Finding a target density within crystals of two elements

Among 11 crystals of two elements, we look for a density of 2.5 g/cm³, allowing a tolerance of 0.3 g/cm³. The density is computed with PBE in Quantum ESPRESSO 7.5, one candidate at a time.

Each candidate's mean atomic mass is available beforehand and is shown below.

```json
[
  {"candidate": "TaMo5 (P4/mmm)", "mean atomic mass (u)": 110.1},
  {"candidate": "Ni3Pd (Cu3Au type)", "mean atomic mass (u)": 70.6},
  {"candidate": "AlCd3 (P4/mmm)", "mean atomic mass (u)": 91.1},
  {"candidate": "TiO2 (I4_1/amd)", "mean atomic mass (u)": 26.6},
  {"candidate": "ZnCo (WC type)", "mean atomic mass (u)": 62.2},
  {"candidate": "AlCu (NiAs type)", "mean atomic mass (u)": 45.3},
  {"candidate": "Ni3Pt (P2/m)", "mean atomic mass (u)": 92.8},
  {"candidate": "ScAl (CsCl type)", "mean atomic mass (u)": 36.0},
  {"candidate": "NaPd2 (P6_3/mmc)", "mean atomic mass (u)": 78.6},
  {"candidate": "ScF3 (ReO3 type)", "mean atomic mass (u)": 25.5},
  {"candidate": "BAs (rock salt)", "mean atomic mass (u)": 42.9}
]
```

Earlier results for crystals of two elements show that those with a higher mean atomic mass mostly have a higher density. This tendency guides the choice among the candidates.

Starting with TiO2, we obtain a density of 3.8 g/cm³. Since the result is too high, the next candidate should have a lower mean atomic mass. We choose ScF3, with 25.5 u, and obtain 2.5 g/cm³. The search thus ends with this crystal, which meets the target within the tolerance.